At which strain along [001] under uniaxial stress does the band gap of BaSnO3 (cubic perovskite) reach 2.672 eV, within 0.010 eV? This was determined by HSE06 calculations in the unnamed plane-wave code. The available settings are limited to -1, 0, +1 and +2 %.

Starting at 0 %, the calculation returns 2.607 eV. Being below the target, the first value does not by itself indicate how to proceed, so -1 % is tried next and gives 2.675 eV. This agrees with the target of 2.672 eV within the tolerance, and the search ends after two runs.